The question here is at which biaxial strain in the (0001) plane the density of ZrSe2 (CdI2 type) reaches 5.667 g/cm³, within 0.010 g/cm³. We answer it with PBE+D3(BJ) calculations in VASP 6.6.1. The available settings are limited to 0, +1, +2 and +3 %.

Starting at +2 %, the result is 5.487 g/cm³. Our current value is too low, and stretching a crystal usually lowers its density. The search therefore moves to +1 %, which gives 5.573 g/cm³.

From a straight line through the previous two runs, the estimate is about -0.1 %. The next run is at 0 %, as near to it as we can get, giving 5.662 g/cm³. The result falls within the tolerance, so the search is finished after three runs.